Finding a target band gap within crystals that contain aluminium

The search covers 9 crystals that contain aluminium. Goal: a band gap of 3.9 eV, within 0.1 eV. Each candidate is run separately with PBE+D3 in SIESTA. All crystals were relaxed with r2SCAN first.

For all candidates, the mean atomic mass is available beforehand:

```
candidate	structure	mean atomic mass (u)
AlGa2In3Sb6	Cm	103.5
Al4GeO8	C2/m	23.7
AlIn3N4	Pm	53.4
Al5Ga2InAs2P6	P1	45.3
AlGa2In3P6	Cm	58.1
Al3GaAsP3	Cm	39.8
Al3Ga2In3As2P6	P1	56.3
AlGaIn2AsP3	P1	61.8
AlGa2In3N6	Cm	49.6
```

In earlier results on crystals that contain aluminium, mean atomic masses and band gaps mostly move in opposite directions: a higher mean atomic mass, a smaller band gap. That guides the choice.

Starting with AlGaIn2AsP3 gives 1.0 eV.

Too low. A crystal with a lower mean atomic mass comes next: Al4GeO8, at 23.7 u. It gives 3.9 eV.

The search ends here, after two runs. This crystal is the one sought.